Which pressure gives CsCdCl3 (cubic perovskite) a density of 4.165 g/cm³, allowing 0.008 g/cm³? The answer comes from calculations with r2SCAN, run in VASP. Runs can only be done at 0, 0.5, 1 and 1.5 GPa. Nothing in between is available.

The first run, at 0 GPa, gives 4.014 g/cm³. We know that pressure raises the density. With the value so far too low, the next setting to try is 0.5 GPa. It gives 4.068 g/cm³.

A straight line through the two latest runs crosses the target at about 1.40 GPa. The run at 1.5 GPa, nearest to this, gives 4.168 g/cm³. This meets the tolerance, which ends the search after three runs.